This section searches 11 crystals that contain oxygen for a shear modulus of 34.1 GPa, within 3.0 GPa. Calculations are done individually with MACE, using MACE-MPA-0. Values of formation energy for each candidate, from earlier calculations, are listed below.

```
candidate,formation energy (eV/atom)
CaZn5O6 (P3m1),-1.752
GaCuO2 (P-6m2),-1.048
La2HfTiO7 (Imma),-3.614
ScTaO4 (Pnc2),-3.353
KLi3Nb4O12 (R3),-2.588
Gd3GaO6 (R3),-3.128
ScTaO4 (I4_1md),-3.345
SrCuSeO (Cmcm),-1.334
Na4PtO4 (I4/m),-1.300
Y4SbClO4 (P2/m),-2.974
KLaZr2O6 (Fm-3m),-3.188
```

In earlier results for crystals that contain oxygen, formation energy and shear modulus mostly change in opposite directions. Candidates are chosen accordingly.

First run: Gd3GaO6, with a shear modulus of 47.0 GPa. Above target. Next is KLi3Nb4O12, with a higher formation energy (-2.588 eV/atom). Result: 33.6 GPa. With this result the target of 34.1 GPa is met. This is the crystal sought.